## The band gap as a criterion for choosing among crystals of four elements

We seek, among 12 crystals of four elements, a crystal whose band gap is 4.3 eV, to within 0.2 eV. Candidates are calculated one after another with WC in ABINIT 10.8.3. Before these calculations, the structures were relaxed with PBE.

The table below lists the mean atomic masses of the candidates, which are already known.

| candidate | structure | mean atomic mass (u) |
|---|---|---|
| Ga3InSb3As | R3m | 96 |
| Y2AsPO8 | I-4m2 | 34 |
| Sr2HfSnO6 | C2/m | 57 |
| Ba2TiMoO6 | P4/mmm | 51 |
| NaAgN2O4 | Cm | 28 |
| MgZnGa4O8 | F-43m | 35 |
| AlGa3As2N2 | P3m1 | 52 |
| Li2TaNbO6 | R3 | 38 |
| Na2MgC2O6 | R-3 | 17 |
| Ga3InSb2As2 | Amm2 | 90 |
| ZnPbSeS | Pmm2 | 96 |
| Pt2Ir2Si3Ge | Pm | 116 |

Among crystals of four elements, a higher mean atomic mass has in earlier results mostly gone together with a smaller band gap. The search draws on this tendency.

We begin with Ga3InSb2As2, which gives 0.0 eV.

The next candidate, Na2MgC2O6, has a lower mean atomic mass of 17 u, since the last result was too low. It gives 4.4 eV.

This lies within the tolerance. This crystal is the one that was sought.